At which biaxial strain in the (001) plane does the band gap of YSc2In2N5 (Cm) reach 1.101 eV, within 0.008 eV? We answer this with calculations using PBE in GPAW. For this question, the set of allowed settings is fixed: -3, -2, -1 and 0 %.

At 0 %, the first run gives 1.254 eV. The result of the first run, made at the edge of the range of settings, was above the target. This leaves settings on one side only. Of these, -1 % is run next, with the result 1.210 eV. A linear estimate from the last two runs puts the target near -3.5 %. We use the closest available setting, -3 %. It gives 1.102 eV. This result is within the tolerance, and the search ends after three runs.

Here are all the runs from the steps above, in the order in which they were made.

```json
[
  {"strain (%)": 0, "band gap (eV)": 1.254},
  {"strain (%)": -1, "band gap (eV)": 1.210},
  {"strain (%)": -3, "band gap (eV)": 1.102}
]
```